At what pressure does Si5Sn (Imm2) reach a lattice parameter c of 5.702 Å, to within 0.001 Å? I run MACE-MPA-0 calculations in MACE 0.3.16 to answer that. The available runs cover 0, 0.5, 1 and 1.5 GPa, with nothing in between.

I start at 0 GPa and get 5.721 Å.

So far the value comes out too high. I choose 1 GPa next because pressure usually shortens the lattice parameters, and it gives 5.702 Å.

That result is close enough to 5.702 Å, and the search ends after two runs.